We seek the strain along [11-20] under uniaxial stress at which Li (hcp) attains a transverse strain of -0.4 % to within 0.1 %, determining it through r2SCAN+rVV10 calculations in VASP. In practice this question can only be addressed at -2, -1, +1 and +2 %, since these are the only settings at which runs are possible.

The opening run is made at +2 % and returns -0.8 %.

The result so far was too low, and since a crystal that is stretched in one direction usually shrinks across it, the next run used +1 %, which gave -0.4 %. Since this meets the target of -0.4 % within the tolerance, the search ended here, having required two runs in all.